Using PBEsol in VASP, we calculate the effective electron mass of 11 crystals of four elements one by one until one comes within 0.020 mₑ of 0.353 mₑ. We start from the minimum direct gap of the candidates, which earlier calculations have already provided.

```
candidate           minimum direct gap (eV)
Al3B2As2P3 (R3m)                       0.49
ScAl2GaSe6 (R3)                        0.90
Al2GaIn2Sb5 (Imm2)                     0.31
CaMg2AsP (P3m1)                        1.96
YGa2InO6 (R32)                         1.97
Fe2SbAsS2 (P-1)                        0.65
LiLaTa2O7 (I-4m2)                      2.36
ScAlInN3 (P2_1)                        2.65
B4Sb2AsP (I-42m)                       0.73
Cd6Te3Se2S (Pm)                        0.37
Mg3CdTeS3 (P3m1)                       0.89
```

For crystals of four elements, earlier results suggest that the minimum direct gap and the effective electron mass tend to rise together: a larger minimum direct gap mostly means a larger effective electron mass. That guides which candidate to try. The first candidate, Cd6Te3Se2S, gives 0.051 mₑ. Too low, so the next candidate should have a larger minimum direct gap. We take ScAl2GaSe6 (0.90 eV) and get 0.365 mₑ. This crystal meets the target of 0.353 mₑ within the tolerance, and the search ends.